For Si2N2O (Cmc2_1), the share of Si replaced by Ge giving a band gap of 5.00 eV within 0.10 eV is located with PBEsol calculations in VASP. Runs are restricted to 0, 25, 50, 75 and 100 %, and no other settings can be used.

The first run, at 75 %, gives 3.25 eV. Since the result is too low and one run does not show the direction, 100 % is tried next. The result is 2.77 eV. The step was in the wrong direction. At 50 %, on the opposite side, 3.78 eV is obtained.

The last step went the right way but not far enough, so 25 % is tried next. It gives 4.20 eV. Since the target has not yet been reached in this direction, 0 % is taken next, with the result 4.95 eV. Since the target is reached within the tolerance, the search is complete.